The minimum direct gap is to be 2.23 eV, within 0.10 eV, for one of 11 crystals of two elements. Candidates are calculated singly with PBEsol0, using VASP. All structures were first relaxed using LDA. Known values of mean atomic mass for the candidates:

| candidate | structure | mean atomic mass (u) |
|---|---|---|
| MgTe | wurtzite | 75.95 |
| CdTe | wurtzite | 120.00 |
| K2O | antifluorite | 31.40 |
| InAs | wurtzite | 94.87 |
| SiS2 | I-42d | 30.74 |
| AlAs | wurtzite | 50.95 |
| PbTe | P6_3/mmc | 167.40 |
| K2Se | antifluorite | 52.39 |
| ZnTe | wurtzite | 96.49 |
| K2Te | antifluorite | 68.60 |
| GaAs | wurtzite | 72.32 |

Earlier results suggest that, for crystals of two elements, a higher mean atomic mass usually comes with a smaller minimum direct gap, so we choose accordingly. The calculation for MgTe, taken first, gives 3.99 eV. Since the value exceeds the target, we choose a higher mean atomic mass: CdTe (120.00 u), which gives 2.26 eV. The result agrees with the target of 2.23 eV within the tolerance, so this is the crystal sought.